The aim is to find which of 15 silicon vacancies has a defect formation energy of 5.31 eV, within 0.40 eV. The defect formation energy is calculated for one candidate at a time with r2SCAN in GPAW 26.7.0. Values of the maximum shift of a host atom from earlier calculations are available for the candidates and are summarised below.

| candidate | crystal structure | defect | max. shift of a host atom (Å) |
|---|---|---|---|
| Si | Cmcm | Si vacancy (site 1 of 3), cell of 35 atoms | 0.34 |
| Si3SnO8 | Cmmm | Si vacancy (site 1 of 2), cell of 23 atoms | 0.26 |
| RhSi | P2_13 | Si vacancy, cell of 31 atoms | 0.10 |
| SiC | P6_3mc | Si vacancy (site 3 of 3), cell of 47 atoms | 0.31 |
| Si4GeC | P3m1 | Si vacancy (site 3 of 4), cell of 23 atoms | 0.47 |
| Li2Si | R-3m | Si vacancy, cell of 23 atoms | 0.59 |
| Si11Ge | Pmm2 | Si vacancy (site 5 of 7), cell of 23 atoms | 0.32 |
| Si5Ge7 | R3 | Si vacancy (site 3 of 5), cell of 23 atoms | 0.28 |
| Si3Ge | Pm | Si vacancy (site 3 of 9), cell of 23 atoms | 0.24 |
| Li2Ga2SiGe | P-4m2 | Si vacancy, cell of 23 atoms | 2.12 |
| Si5GeN8 | Pm | Si vacancy (site 3 of 5), cell of 27 atoms | 0.21 |
| Si10Ge12SnPb | P1 | Si vacancy (site 5 of 10), cell of 23 atoms | 0.45 |
| Si7Sn | P-43m | Si vacancy (next to 4 Si), cell of 31 atoms | 0.52 |
| V3Si | Pm-3n | Si vacancy, cell of 31 atoms | 0.05 |
| SiGe | I-4m2 | Si vacancy (next to 2 Ge and 2 Si), cell of 29 atoms | 0.34 |

Earlier results for silicon vacancies show that those with a larger maximum shift of a host atom mostly have a lower defect formation energy. This was used to guide the choice.

The Si vacancy in Si4GeC is calculated first. Its defect formation energy is 2.56 eV. The result is too low, so a crystal with a smaller maximum shift of a host atom is chosen next: the Si vacancy in RhSi, with 0.10 Å. It gives 1.79 eV. This result for the Si vacancy in RhSi does not follow the rule of thumb, as it is further from the target. Other factors besides maximum shift of a host atom must matter. Because the result is too low, the Si vacancy in V3Si is calculated next, as its maximum shift of a host atom of 0.05 Å is smaller. It gives 5.15 eV. This is the crystal being searched for, and the search ends after three runs.